At what biaxial strain in the (110) plane does the volume per atom of Sr3Fe2O6 (I4/mmm) reach 14.48 Å³, within 0.05 Å³? Calculations with rigid-ion Morse in LAMMPS are used to answer this. Calculations are available only at -2.4, -1.2, 0, +1.2 and +2.4 %.

The search begins at 0 %, with a result of 13.95 Å³. The value so far is too low. Since stretching a crystal usually gives it more volume, the next setting is +1.2 %, which gives 14.21 Å³. From a linear estimate through the last two points, the target lies at about +2.4 %. The run at the nearest available setting, +2.4 %, gives 14.49 Å³. With this result inside the tolerance, the search is complete after three runs.